The question is at which strain along [001] under uniaxial stress the mean nearest-neighbour distance of ScGaO3 (Pnma) reaches 1.991 Å, within 0.001 Å. I answered it with PET-MAD-S 1.6 calculations in UPET. Runs are restricted to the following settings: -1.5, -0.75, 0, +0.75 and +1.5 %.

The first run is at 0 % and gives 1.983 Å. So far the value is too low. The next setting follows from the fact that stretching a crystal usually moves its atoms apart, which points to +0.75 %. Its result is 1.987 Å.

The straight line through the two most recent points crosses the target at about +1.50 %. Running at +1.5 %, the nearest option, gives 1.991 Å. With 1.991 Å at +1.5 %, the target of 1.991 Å is met. The search took three runs.

The runs from the description above, listed in the order they were done:

```json
[
  {"strain (%)": 0, "mean nearest-neighbour distance (Å)": 1.983},
  {"strain (%)": 0.75, "mean nearest-neighbour distance (Å)": 1.987},
  {"strain (%)": 1.5, "mean nearest-neighbour distance (Å)": 1.991}
]
```